Target: a lattice parameter a of 4.176 Å ± 0.050 Å, among 8 crystals with the rock-salt structure. Each lattice parameter a is calculated individually with rVV10 in VASP.

Known values of the mean atomic mass for the candidates:

| candidate | mean atomic mass (u) |
|---|---|
| VC | 31.48 |
| ZrC | 51.62 |
| SnO | 67.35 |
| TiC | 29.94 |
| TaN | 97.48 |
| PbS | 119.63 |
| HfC | 95.25 |
| GeS | 52.34 |

The choice of candidate follows a trend seen in earlier results for crystals with the rock-salt structure: a higher mean atomic mass mostly comes with a larger lattice parameter a.

For TaN, the first candidate, the calculated lattice parameter a is 4.461 Å. Since the value is too high, we choose HfC, whose mean atomic mass is lower at 95.25 u. The result is 4.679 Å. This runs against the rule of thumb. The result for HfC lies further from the target, so the mean atomic mass does not tell the whole story. Since the value is too high, we choose SnO, whose mean atomic mass is lower at 67.35 u. The result is 5.150 Å. SnO goes against the rule of thumb: its result is further from the target, so other factors besides the mean atomic mass matter. Since the value is too high, we choose VC, whose mean atomic mass is lower at 31.48 u. The result is 4.186 Å. The search therefore ends here, with this crystal as the one sought.